Using r2SCAN in GPAW, we search for the biaxial strain in the (001) plane at which the in-plane stress of NbCoSn (half-Heusler) equals -5.6 GPa, give or take 0.5 GPa. Since calculations could be done at -1.5, -0.75, +0.75 and +1.5 % only, the question must be answered among these values.

The search opens with a run at +1.5 %, which gives 5.0 GPa. -0.75 % is the next choice: the value is too high, and more stretching needs more tensile stress. It yields -2.7 GPa. Drawing a straight line through the last two results, we expect the target near -1.60 %. We therefore run at -1.5 %, the closest available setting, and obtain -5.6 GPa. Since this is within the tolerance of the target value, the search is complete after three runs.